Suppose we need NbVSe4 (P-6m2) with a maximum atomic spin moment of 0.92 μB, within 0.01 μB. Which biaxial strain in the (0001) plane achieves this? Calculations with vdW-DF-cx in SIESTA will tell. These values were computed on structures relaxed beforehand with PBE+D3(BJ). Calculations are available only at the following settings: -1.6, -0.8, 0, +0.8 and +1.6 %.

Starting at 0 %, the calculation yields 0.87 μB. The value is too low, but one result does not show the direction. A second run at +1.6 % gives 0.92 μB. That value lies close enough to the target of 0.92 μB, and the search stops after two runs.